## A search by density of states near the Fermi level among crystals of space group Pm

Which of these 11 crystals of space group Pm has a density of states near the Fermi level of 0.279 states/eV per atom, within 0.007 states/eV per atom? Each candidate is calculated in turn, with LDA (VWN) in FLEUR. Structures: relaxed first with PBEsol, a separate method.

Known beforehand: the mean atomic mass of every candidate.

| candidate | mean atomic mass (u) |
|---|---|
| NiCu3Ag2Sn2 | 87.81 |
| Pt3IrSi2Ge2 | 122.36 |
| Ni2PdRuGe4 | 76.92 |
| Ni3PtSi2Ge2 | 71.57 |
| NiPt3Si2Ge2 | 105.67 |
| Ni2PtIrSi4 | 77.13 |
| Pt3IrSi3Ge | 116.79 |
| NiPd2RuSi4 | 60.62 |
| TiPtIr2Si4 | 92.47 |
| NiRu3Si4 | 59.28 |
| Cu3Ag3Sn2 | 93.96 |

The choice rests on earlier results for crystals of space group Pm. In these, the density of states near the Fermi level mostly falls as the mean atomic mass rises.

1. The search begins with NiCu3Ag2Sn2, whose density of states near the Fermi level is 0.347 states/eV per atom.
2. Too high. Next comes a crystal with a higher mean atomic mass, NiPt3Si2Ge2 (105.67 u). Result: 0.273 states/eV per atom.

That is close enough to 0.279 states/eV per atom. This crystal is the answer.